Which share of N replaced by C gives HfN (rock salt) the Debye temperature we want

So for HfN (rock salt), we're looking for the share of N replaced by C where the Debye temperature comes out at 450 K, within 4 K. The runs are PET-MAD-S 1.6, done in UPET. Runs are possible at 0, 25, 50, 75 and 100 %. That's the full list.

The first run is at 25 %, and it gives 491 K. We're above the target. Which way to move? One run can't say. So we try 50 %, and get 510 K.

Oops, further off than before. We go the other way, to 0 %. It gives 450 K. That is within the tolerance. We stop here.